The aim is to find the strain along [001] under uniaxial stress at which Si5Ge3Sn2 (Cm) has a transverse strain of -0.38 %, within 0.04 %. The transverse strain is calculated with GFN1-xTB in tblite. The available settings are limited to -1.5, -0.75, +0.75 and +1.5 %.

The first run, at -0.75 %, gives 0.20 %. The value so far is too high. Since a crystal that is stretched in one direction usually shrinks across it, the next setting is +1.5 %, which gives -0.40 %. The result lies within the tolerance, so the search stops here.